The question is which of 15 crystals that contain niobium has a longitudinal speed of sound of 4.99 km/s, within 0.10 km/s. It is answered by calculating the longitudinal speed of sound of the candidates one by one, with PET-OMAD-S in UPET.

From earlier calculations, the volume per atom is already available for every candidate. These values are shown below.

| candidate | volume per atom (Å³) |
|---|---|
| Hf2NbMoN4 (P-6m2) | 10.70 |
| Nb3V3GaGe (R3) | 14.94 |
| Hf2NbC2N (P3m1) | 11.57 |
| KNbS2 (P6_3/mmc) | 19.52 |
| Ta3Nb2C5 (C2/m) | 10.98 |
| NbGe2 (Cmcm) | 16.23 |
| Nb2SiC (Pmc2_1) | 13.76 |
| NbAs (NiAs type) | 17.27 |
| Ti3NbC4 (Pm-3m) | 10.19 |
| NbWO5 (Pmc2_1) | 16.48 |
| Nb4CN (P2_1/m) | 13.59 |
| NbSiC2 (P3m1) | 12.17 |
| TaNbN2 (P4/mmm) | 10.48 |
| Rb2NbSbO6 (Fm-3m) | 13.07 |
| Ta5NbC3 (P31m) | 13.63 |

Among crystals that contain niobium, a larger volume per atom has mostly been found together with a lower longitudinal speed of sound in earlier results. The search is guided by this rule.

The calculation is first made for Ta3Nb2C5, giving 6.41 km/s.

The result lies above the target. For this reason Nb2SiC is taken next, as its volume per atom is larger (13.76 Å³). A value of 6.36 km/s is obtained.

A larger volume per atom should bring the value down, so NbWO5 is chosen, with 16.48 Å³. Its result is 3.38 km/s.

The next candidate is chosen with a straight line through the last two results, which meets the target at a volume per atom of about 15.01 Å³. This is closest to Nb3V3GaGe (14.94 Å³), which gives 5.40 km/s.

A linear estimate from the last two results gives a volume per atom of about 15.25 Å³ for the target. Among those left, NbGe2 is nearest with 16.23 Å³. It gives 4.98 km/s.

The crystal that was sought has thus been found.